At which biaxial strain in the (001) plane does the mean nearest-neighbour distance of Ga6SbAsP4 (Pm) reach 2.3667 Å, to within 0.0020 Å? Calculations with PBEsol in VASP answer the question. The available runs cover -3.6, -2.4, -1.2 and 0 % and nothing in between.

We start at −2.4 % and obtain 2.3537 Å. It is known that stretching a crystal usually moves its atoms apart. With the current value too low, the search moves to −1.2 % and obtains 2.3671 Å. The value meets the target of 2.3667 Å within the tolerance. The search is complete after two runs. By interpolation between the runs, the setting for exactly 2.3667 Å is roughly −1.24 %.